Calculations with r2SCAN+D3(BJ) in VASP 6.6.1 are used to track down the pressure at which the volume per atom of O (C2/m) comes to 9.41 Å³, allowing a margin of 0.10 Å³. Runs are available at 0, 1.5, 3, 4.5 and 6 GPa and at no other settings.

To begin with, a run at 0 GPa gives 11.35 Å³.

So far the result is too high. Physics offers a guide here: pressure lowers the volume per atom. Following that hint, the next run uses 3 GPa and yields 10.08 Å³.

A straight line through the last two runs reaches the target at about 4.6 GPa. The nearest available setting is 4.5 GPa, which gives 9.73 Å³.

On a linear estimate, the target lies at about 5.9 GPa. The nearest setting that can be used is 6 GPa, and it gives 9.45 Å³.

That falls inside the tolerance, which brings the search to a close.